The question is which pressure brings the volume per atom of Cs2Pb2Br3Cl3 (P-4m2) to 34.3 Å³, within 0.2 Å³. Calculations with PET-MAD-S 1.6 in UPET answer it. Runs are available only at 0, 1, 2 and 4 GPa.

First run, at 0 GPa: 39.3 Å³. The value is too high. Since pressure lowers the volume per atom, the next setting is 2 GPa, which gives 36.4 Å³. By a linear estimate the target lies at about 3.4 GPa. The next run is at the nearest available setting, 4 GPa: 34.3 Å³. This is within tolerance. The search ends.